## A target density of states near the Fermi level among crystals of space group P-3m1 that contain tin

For a set of 9 crystals of space group P-3m1 that contain tin, the task is to find one with a density of states near the Fermi level of 0.457 states/eV per atom, within 0.008 states/eV per atom. Candidates are calculated one by one with LDA in FLEUR. Before these calculations, the structures were relaxed with a different method, PBE+D3(BJ).

For every candidate, the mean atomic mass is known beforehand, as shown below.

| candidate | mean atomic mass (u) |
|---|---|
| SnTeSe | 108 |
| VSn2S6 | 53 |
| HfSnTe4 | 135 |
| PtSn2 | 144 |
| Pt2SnTe6 | 142 |
| NbSn2S6 | 58 |
| TaSn2S6 | 68 |
| TaSnS4 | 71 |
| TiSn2Te6 | 117 |

The next candidate was chosen using a trend from earlier results for crystals of space group P-3m1 that contain tin: a higher mean atomic mass mostly goes with a higher density of states near the Fermi level.

TaSn2S6 is calculated first, with a result of 0.235 states/eV per atom.

Too low, so a crystal with a higher mean atomic mass is tried: Pt2SnTe6, at 142 u, which gives 0.456 states/eV per atom.

This crystal meets the target within the tolerance, which ended the search after two runs.